The task in this entry is to find, among 12 crystals of space group C2/m, one whose density is 9.79 g/cm³ within 0.30 g/cm³. Each candidate is calculated separately with PET-OMat-S in UPET 0.3.1.

I list the candidates with their mean atomic mass, which is known in advance.

| candidate | mean atomic mass (u) |
|---|---|
| Zn5Ni4Pt | 75.7 |
| HfTiC2 | 62.6 |
| Cd2Ni3Sn2 | 91.2 |
| Cr2PbAs2H2O10 | 36.6 |
| TaNb3N4 | 64.5 |
| Hf5SnN6 | 91.3 |
| Ge6Te3Se2S | 84.0 |
| La5SbN4 | 87.2 |
| YSc6InN8 | 36.6 |
| Hf5N5O2 | 82.9 |
| Mn2Fe5Co | 56.0 |
| Fe2Ni4Pt3 | 103.5 |

Among crystals of space group C2/m, a higher mean atomic mass has mostly gone with a higher density in earlier results. I let this guide which candidate to try.

1. Beginning with Mn2Fe5Co, I get 8.24 g/cm³.
2. Since the result lies below the target, I choose a candidate with a higher mean atomic mass. It is TaNb3N4 (64.5 u), and the result is 9.70 g/cm³.

So this is the crystal the search was meant to find.